## Finding the share of P replaced by As that gives Al2Ga2P3N (Cm) a chosen band gap

Using LDA in GPAW, we look for the share of P replaced by As that brings the band gap of Al2Ga2P3N (Cm) to 0.931 eV, within 0.020 eV. Before these calculations, all structures had been relaxed using PBE. Only the settings 0, 33.3, 66.7, 83.3 and 100 % are available for runs.

The first run, at 66.7 %, gives 0.373 eV. This is below the target. With only one point, the direction is not yet clear, so we try 33.3 % next, which gives 0.884 eV. The direction was right but the step too short. A run further on, at 0 %, gives 0.933 eV. This meets the target of 0.931 eV within the tolerance, so no further runs are needed. If we interpolate between the runs, exactly 0.931 eV corresponds to about 1.4 %.